A target volume per atom among crystals of four elements

Among 14 crystals of four elements, one with a volume per atom of 9.43 Å³ is sought, within 0.50 Å³. The candidates are calculated one by one with PBE in VASP 6.6.1.

Each candidate has a known mean atomic mass. These values are listed here.

```
candidate     structure  mean atomic mass (u)
Li4ZnNiSi2        P-3m1                  26.0
AlGaPN       I2_12_12_1                  35.4
Al2InBP4           P3m1                  37.9
GaAgSn2O6            R3                  51.1
Sm4Al6Ga6Ni       Im-3m                  73.0
Na2Li2B2O5           P1                  14.7
Cr12B3As2P4          Pm                  44.3
Li2MgC2O6           R-3                  14.4
HfTiCN             C2/m                  63.1
InAuAsCl         Pmn2_1                 105.5
Ti2TaNbCo12      I4/mmm                  67.3
Zn4Te2SeS          P4mm                  78.5
BaTiAl2O6           R32                  33.5
AlNi12Si2Ge      I4/mmm                  53.8
```

Among crystals of four elements, a higher mean atomic mass usually goes with a larger volume per atom. The search uses this to pick the next candidate.

The search starts with Cr12B3As2P4. The result is 11.67 Å³.

This lies above the target. Next is BaTiAl2O6, whose mean atomic mass is lower, at 33.5 u. Its result is 11.08 Å³.

The last result is too high. A lower mean atomic mass should help, so Li4ZnNiSi2 (26.0 u) is calculated. It gives 14.75 Å³.

This goes against the rule of thumb. Li4ZnNiSi2 moved the result away from the target. Factors other than the mean atomic mass play a part. To bring the value down, the next candidate has a lower mean atomic mass. This is Li2MgC2O6 at 14.4 u, giving 9.66 Å³.

This crystal is the one that was searched for.